Among 9 crystals that contain silicon, one with a minimum direct gap of 1.5 eV within 0.1 eV is searched for. Each candidate is calculated in turn with LAK using VASP. The calculations were based on structures previously relaxed with PBE.

Each candidate is listed below together with its known mean atomic mass.

```json
[
  {"candidate": "Mg3SiO5", "structure": "R3m", "mean atomic mass (u)": 20.11},
  {"candidate": "SiO2", "structure": "Cc", "mean atomic mass (u)": 20.03},
  {"candidate": "SiC3", "structure": "R3m", "mean atomic mass (u)": 16.03},
  {"candidate": "HfTiSi2O8", "structure": "I-4m2", "mean atomic mass (u)": 34.21},
  {"candidate": "Li4SiCO6", "structure": "C2", "mean atomic mass (u)": 13.65},
  {"candidate": "SiGe", "structure": "R-3m", "mean atomic mass (u)": 50.36},
  {"candidate": "Si2GeN4", "structure": "Pm", "mean atomic mass (u)": 26.40},
  {"candidate": "SiGeSn", "structure": "Pm", "mean atomic mass (u)": 73.14},
  {"candidate": "Si2PbN4", "structure": "I-42d", "mean atomic mass (u)": 45.63}
]
```

Earlier results for crystals that contain silicon show that those with a higher mean atomic mass mostly have a smaller minimum direct gap. This is used to guide the choice of candidates.

1. The first candidate is SiO2, with a minimum direct gap of 5.8 eV.
2. Since the value is too high, SiGeSn is calculated next for its higher mean atomic mass of 73.14 u. The result is 0.4 eV.
3. The result is too low. SiGe, whose mean atomic mass is lower at 50.36 u, follows and gives 1.5 eV.

The target of 1.5 eV is met by SiGe at 1.5 eV after three runs.